Calculations with PBEsol in VASP are used to find the pressure at which TiSnPb2O6 (P4/mmm) has a lattice parameter a of 3.9296 Å, to within 0.0040 Å. The choice is limited to 0, 3, 6 and 12 GPa, because runs were possible only at these settings.

Starting at 0 GPa gives a value of 4.0102 Å. Up to this point the value was too high. It is known that pressure usually shortens the lattice parameters, so the search moved to 6 GPa and obtained 3.9669 Å. From a straight line through the last two runs, the target should be reached near 11.2 GPa. The run at 12 GPa, the nearest available setting, gives 3.9295 Å. This meets the target within the tolerance, which ended the search.